## Step by step: choosing the strain along [1-100] under uniaxial stress for a wanted electronic permittivity in HfSiC2 (R3m)

In this example, the question is at which strain along [1-100] under uniaxial stress the electronic permittivity of HfSiC2 (R3m) reaches 11.814, within 0.005. To answer it, we run calculations with PBE in VASP. Keep in mind that runs can only be done at the following settings: 0, +0.5, +1 and +1.5 %.

Our first try is at 0 %, and it gives 11.855.

With the first run at the end of the range and its value too high, the settings on one side are all that is left. The run with +0.5 % gives 11.817. Here the result matches the target of 11.814 within the tolerance, and the search ends.